Here is how I searched 14 crystals of space group P-3m1 for an effective electron mass of 0.630 mₑ, within 0.020 mₑ. The runs used GLLB-SC in GPAW, one candidate at a time. I didn't relax the structures with the method used here. They had been relaxed with r2SCAN beforehand.

Below is what earlier calculations give for the minimum direct gap of each candidate.

```
candidate   minimum direct gap (eV)
Cs2PtC2                       2.733
Si5Ge                         1.506
Mg2ZnO3                       5.733
Ca2MgSe3                      4.814
Sr3SeS2                       5.092
SrCa2As2                      3.334
Ca2MgS3                       5.531
Ca2AsF                        1.661
K2PtC2                        2.470
SrCa2Sb2                      3.062
SrCa2N2                       3.971
BaSrCd4As4                    0.722
Hf2CN4                        4.405
SrCa2P2                       3.767
```

Earlier results for crystals of space group P-3m1 show that those with a larger minimum direct gap mostly have a larger effective electron mass. I used that to pick the next candidate.

I started with BaSrCd4As4, which gave 0.076 mₑ. The value was too low, so the next candidate needed a larger minimum direct gap. Hf2CN4 has 4.405 eV. Its result was 0.936 mₑ. A linear estimate from the last two results points to a minimum direct gap near 3.095 eV. The closest remaining candidate is SrCa2Sb2 (3.062 eV). The result was 0.621 mₑ. This one fits, so I stopped here.